For Mg3ZnO4 (P4/mmm), the pressure giving a density of 4.48 g/cm³, to within 0.01 g/cm³, was sought through a series of calculations with PBE+D3 in Quantum ESPRESSO 7.5. Calculations could be carried out only at 0, 2.5, 5 and 10 GPa.

At 0 GPa, the starting point, the result was 4.41 g/cm³.

The result up to this point was too low. Because pressure raises the density, the setting was changed to 5 GPa. This gave 4.54 g/cm³.

A linear estimate from the last two runs gave about 2.7 GPa, and the calculation was therefore made at 2.5 GPa, the nearest setting, yielding 4.48 g/cm³.

With this value inside the tolerance, the search was complete after three runs.